# Selecting among crystals that contain potassium by elastic constant C13

We search 13 crystals that contain potassium for an elastic constant C13 of 16.67 GPa, allowing 3.00 GPa. One candidate at a time is calculated with MACE-MPA-0 in MACE. Table: formation energy for each candidate, taken from earlier calculations.

| candidate | structure | formation energy (eV/atom) |
|---|---|---|
| RbKNb2O6 | P4mm | -2.556 |
| KNa2PS4 | I-42m | -0.934 |
| KScNb2O6 | P4/mmm | -2.536 |
| KSr2AsCl2 | P-6m2 | -1.751 |
| KYHf2O6 | P4/mmm | -3.334 |
| KPbAs | P6_3/mmc | -0.187 |
| KLaHfO4 | P4/nmm | -3.256 |
| KLaRu2Se6 | P4/mmm | -0.695 |
| KGa9Co2 | P6/mmm | -0.242 |
| KNi2Hg9 | P6/mmm | 0.033 |
| KSbO2 | R-3m | -1.347 |
| K5Sr2Sb3 | I4/mmm | -0.597 |
| KLiTa2O6 | R3 | -2.795 |

Earlier results for crystals that contain potassium show that those with a higher formation energy mostly have a lower elastic constant C13. This guides the choice of the next candidate. We start with KScNb2O6 and obtain 94.67 GPa. The value exceeds the target. A crystal with a higher formation energy is next, KNi2Hg9 with 0.033 eV/atom, and it gives 17.98 GPa. The match is within the tolerance, so the search over crystals is complete.